The aim here is to find the share of Si replaced by Ge at which SiO2 (P6_3/mmc) has a lattice parameter c of 8.9034 Å, within 0.0300 Å. The calculations use SevenNet-0 in SevenNet. We only have calculations at 0, 25, 50, 75 and 100 %, so those are the settings to choose from.

The search begins at 0 %, with a result of 8.6118 Å. At the end of the range, the first run gave a value that is too low. That leaves settings on one side only. Next is 25 %, which gives 8.7801 Å.

From the last two runs, a linear estimate gives roughly 43 %. The next run is at 50 %, the nearest available, and gives 8.9102 Å. That result is within the tolerance, which ends the search.